Crystals of space group R3: selection by band gap

Among 13 crystals of space group R3, one with a band gap of 2.90 eV (tolerance 0.20 eV) is sought. Candidates are calculated one by one using revTPSS in VASP. Relaxation of the structures had been done separately with PBEsol.

For guidance, the mean atomic mass of each candidate is known and tabulated here.

| candidate | mean atomic mass (u) |
|---|---|
| FeRuBi2O6 | 67 |
| AlGa2InO6 | 38 |
| YSc2AlO6 | 30 |
| Ga2InP3 | 58 |
| Pt4Bi7Sb | 197 |
| Li2NbBiO6 | 41 |
| NaLiNb2O6 | 31 |
| AlGa2InSe6 | 76 |
| Li2NbSbO6 | 32 |
| Li2TaSbO6 | 41 |
| AlGa2InS6 | 47 |
| Sc3AlO6 | 26 |
| TiFe2BiO6 | 46 |

The choice of candidates follows a trend seen earlier for crystals of space group R3. Where the mean atomic mass is higher, the band gap is mostly smaller.

The search begins with AlGa2InS6, for which the result is 1.36 eV.

This is too low, so a crystal with a lower mean atomic mass is next: YSc2AlO6, with 30 u. It gives 4.61 eV.

Linear estimate from the last two points: mean atomic mass about 39 u. The closest remaining candidate is AlGa2InO6, at 38 u, which yields 2.73 eV.

That matches the target of 2.90 eV, so this crystal is the one sought. The search is complete after three runs.